### Adjustment of biaxial strain in the (11-20) plane to reach a set volume per atom for MoN (NiAs type)

The aim was to find the biaxial strain in the (11-20) plane at which the volume per atom of MoN (NiAs type) reached 10.343 Å³, within 0.010 Å³. This was determined by calculations with SevenNet-l3i5 in SevenNet 0.13.0. Only the settings -1.6, -0.8, 0, +0.8 and +1.6 % were open to calculation.

At 0 %, the starting point, the result was 10.182 Å³. It was known that stretching a crystal usually gives it more volume. As the value was too low, +0.8 % was chosen next, and it gave 10.259 Å³. A straight line through the last two runs reached the target at about +1.67 %. The nearest available setting, +1.6 %, gave 10.345 Å³. This met the tolerance, and the search stopped after three runs.